For WTeO6 (Cmmm), we search for the biaxial strain in the (100) plane that gives a strain normal to the plane of 0.481 % within 0.050 %, using PET-MAD-S 1.6 in UPET. A run is possible at -1.6, -0.8, +0.8 and +1.6 %, and at no setting in between or beyond.

The search begins at +0.8 %, which gives −0.215 %. Because the value is too low and a crystal that is stretched in a plane usually gets thinner across it, the search chooses −0.8 % next. That run returns 0.235 %. A straight line through the two latest runs hits the target at roughly −1.67 %. At −1.6 %, the nearest available setting, the result is 0.484 %. With this result inside the tolerance, the search is complete.